This search covers 15 crystals of three elements. The goal is a Debye temperature of 148.9 K within 20.0 K, and candidates are calculated one after another using MACE-MPA-0 in MACE.

For each candidate we already have the volume per atom from previous calculations, as listed here:

```
candidate         structure  volume per atom (Å³)
RbVF3      cubic perovskite                15.563
ZnCoTe2              P4/mmm                21.091
NbSiC2                P-4m2                12.179
CrFeNi2                Pmmm                11.362
CoNi2Ge6               Immm                15.721
TaVP2                  Imm2                14.388
Sc6Ga2O               Fm-3m                18.758
Ba2I2O                 Ibam                37.304
LiCo6B4               P-6m2                 8.826
Sc2AlN3               P-3m1                10.506
Sn2SeO3                R-3m                17.635
SiSn2Pb                 R3m                32.752
SrHfSe3    cubic perovskite                28.040
MnPtSn             P4_2/mmc                20.551
Fe4PdRu                Cmmm                13.210
```

Earlier results for crystals of three elements show that those with a larger volume per atom mostly have a lower Debye temperature. We use this to guide the choice of the next candidate.

The first candidate is MnPtSn, and its Debye temperature comes out at 220.8 K. That is above the target, so the next candidate should have a larger volume per atom: ZnCoTe2, whose volume per atom is 21.091 Å³. It gives 234.4 K. The rule of thumb failed for ZnCoTe2, whose result moved away from the target. Volume per atom is only part of the picture, and the search goes on. To bring the value down toward the target, we try a larger volume per atom. SrHfSe3, at 28.040 Å³, gives 231.7 K. Since the value is too high, the next choice is SiSn2Pb, whose volume per atom of 32.752 Å³ is larger. It yields 143.6 K. That meets the requirement, and this crystal is the one the search was after. The search took four runs.